**How the strain along [010] under uniaxial stress can be chosen to give Ge3PbO8 (C2/m) a set mean nearest-neighbour distance**

We now ask at which strain along [010] under uniaxial stress the mean nearest-neighbour distance of Ge3PbO8 (C2/m) reaches 1.9126 Å, to within 0.0008 Å, and we answer this with calculations using PBEsol in VASP. The only settings at which we can run the calculation are -1.6, -0.8, 0, +0.8 and +1.6 %.

Our first run is made at +0.8 % and returns 1.9207 Å.

To correct a value that is too high, we use the fact that stretching a crystal usually moves its atoms apart. It points to 0 % as the next setting, for which we find 1.9183 Å.

A linear estimate from the last two runs places the target near −1.90 %. The nearest setting we can use is −1.6 %, and there the calculation gives 1.9057 Å.

If we draw a straight line through the last two results, it meets the target at roughly −0.72 %. We therefore run at −0.8 %, the closest setting available, and obtain 1.9123 Å.

That falls within the tolerance, so no further runs are needed, and the search is complete after four runs.